The aim is to find, among 11 crystals that contain germanium, a crystal whose band gap is 4.9 eV to within 0.2 eV. Candidates are calculated one after another using HSE06 in VASP. The structures used here are those obtained from an earlier relaxation with PBEsol.

Known values of mean atomic mass for the candidates are listed in the following table.

| candidate | structure | mean atomic mass (u) |
|---|---|---|
| Zr2SiGeO8 | Pm | 34 |
| SiGe2SnO8 | Pmmm | 35 |
| Ge2Sb2Te5 | P-1 | 114 |
| SiGe5 | I-4m2 | 65 |
| GeSn3O8 | Pmmm | 46 |
| SiGe | wurtzite | 50 |
| Li8SiGeO8 | Amm2 | 16 |
| HfSiGeSnSe8 | P2 | 86 |
| Si5Ge | P-3m1 | 36 |
| SiGeO4 | Pmmm | 27 |
| Si3GeN4O2 | P1 | 24 |

For crystals that contain germanium, previous results indicate that the band gap is mostly smaller where the mean atomic mass is higher. The choice of candidates is guided accordingly. The first result, for Zr2SiGeO8, is 4.1 eV. The last value being too low, Si3GeN4O2 follows, with a lower mean atomic mass of 24 u. It returns 5.9 eV. A straight line through the last two results puts the target at a mean atomic mass of about 30 u. Of the remaining candidates, SiGeO4 comes closest (27 u), and it gives 5.0 eV. After three runs, SiGeO4 is found to meet the target of 4.9 eV, with 5.0 eV.